Objective: a volume per atom of 16.60 Å³ ± 0.02 Å³ for LiYZn6P5 (I4mm), reached by adjusting the pressure. Method: LDA, run in SIESTA. Only 0, 0.5, 1 and 1.5 GPa are available as settings for the runs.

At 0 GPa, the first calculation yields 16.75 Å³. The result so far is too high, and pressure lowers the volume per atom. On that basis the search continues with 1 GPa, which returns 16.46 Å³. By a linear estimate the target lies at about 0.52 GPa. The nearest setting, 0.5 GPa, is run next and gives 16.60 Å³. That meets the target of 16.60 Å³ within the set tolerance, so no further runs are needed.